The question is which of 14 crystals of space group R3m has a degree of spin polarisation near the Fermi level of 66 %, within 2 %. I calculated the degree of spin polarisation near the Fermi level one candidate at a time with PBE in the unnamed code.

The mean atomic mass is already known for every candidate, as listed below.

| candidate | mean atomic mass (u) |
|---|---|
| GaInFeO4 | 43.48 |
| Fe2Co3Pt3 | 109.22 |
| Ti4CrFe2Ir | 68.42 |
| VCrCd2Pt2 | 119.65 |
| Fe2Co2Ni | 57.65 |
| Ni2Pd2Pt3 | 130.78 |
| Co4Ni2Rh | 65.15 |
| GaInCuO4 | 44.58 |
| Mg2ZnCuO4 | 30.19 |
| Co2Ni3Cu2 | 60.15 |
| RuBiO3 | 71.61 |
| CrCd2FePt2 | 120.47 |
| Co3Ni2Pt3 | 109.93 |
| ZnNiIN | 66.25 |

In earlier results for crystals of space group R3m, the ones with a higher mean atomic mass mostly had a lower degree of spin polarisation near the Fermi level, which is what I used here. First I calculated RuBiO3 and got 48 %. The value is too low, so GaInFeO4 is tried next for its lower mean atomic mass of 43.48 u. It gives 93 %. A straight line through the last two results puts the target at a mean atomic mass of about 60.36 u. Of the candidates left, Co2Ni3Cu2 comes nearest with 60.15 u, and it gives 66 %. This crystal is the one I was searching for.